The task is to find which of 14 crystals that contain tantalum has a density of 4.647 g/cm³, within 0.300 g/cm³. The density is calculated one candidate at a time with PET-MAD-S 1.6 in UPET.

The table below gives the mean atomic mass of each candidate, which was known in advance.

| candidate | structure | mean atomic mass (u) |
|---|---|---|
| TaSbC2 | P3m1 | 82 |
| Ta6CN5 | P2/m | 97 |
| TaGe | zinc blende | 127 |
| Ta3CN2 | Imm2 | 97 |
| TaGe2B | R3m | 84 |
| TaVS5 | Pm | 56 |
| Ti2TaNbRu4 | P4/mmm | 97 |
| TaNbN2 | Pmmn | 75 |
| HfTaN2 | P-6m2 | 97 |
| TaMo3C4 | Pm-3m | 65 |
| Ta2C | P-31m | 125 |
| Ta2NbC3 | C2/m | 82 |
| Ta3NbC2 | C2/m | 110 |
| HfTaC2 | Pm | 96 |

Earlier results for crystals that contain tantalum show that those with a higher mean atomic mass mostly have a higher density. That gives a sensible way to choose which candidate to try.

Starting with TaGe2B, the calculated density is 9.207 g/cm³.

This is more than the target, which points toward a lower mean atomic mass. TaVS5, with 56 u, gives 4.455 g/cm³.

This crystal is the answer, since its result is within the tolerance of the target.